To locate the share of Ge replaced by Si at which GeS2 (P4_2/nmc) attains a lattice parameter a of 3.444 Å within 0.006 Å, we performed r2SCAN+D3(BJ) calculations in VASP at several settings. Runs are available at 0, 25, 50, 75 and 100 % and at no other setting.

Starting at 50 %, we obtain 3.412 Å. The first value is below the target, and to learn which direction to take, we perform a second run at 0 %, where the result is 3.472 Å. Fitting a straight line to the last two results suggests a setting of about 23 %. The run at 25 %, which is closest to this estimate, gives 3.442 Å. This lies within the tolerance around the target of 3.444 Å, so the search ends here after three runs.